**Tuning the mean nearest-neighbour distance of CdF2 (fluorite) by biaxial strain in the (001) plane**

We ask at which biaxial strain in the (001) plane the mean nearest-neighbour distance of CdF2 (fluorite) reaches 2.357 Å, within 0.002 Å, and answer with MACE-MPA-0 calculations in MACE 0.3.16. Runs are available at -3.6, -2.4, -1.2 and 0 % and at no other setting.

The first run, at −3.6 %, gives 2.346 Å. The value so far is too low. Since stretching a crystal usually moves its atoms apart, the search moves to −1.2 %, which gives 2.367 Å.

From the last two runs, a linear estimate puts the target at about −2.3 %. The run at −2.4 %, the nearest available setting, returns 2.356 Å. With this the search reaches 2.357 Å within the tolerance and stops.